At which biaxial strain in the (001) plane does Fe2Ni (I4/mmm) reach a density of 8.315 g/cm³, within 0.010 g/cm³? PBE calculations in VASP 6.6.1 answer this. The available settings are -1.6, -0.8, 0, +0.8 and +1.6 %, and no others.

Start at +0.8 %, which gives 8.167 g/cm³. So far the value is too low, and stretching a crystal usually lowers its density. This points to -0.8 %, giving 8.314 g/cm³. -0.8 % meets the target with 8.314 g/cm³. Total: two runs.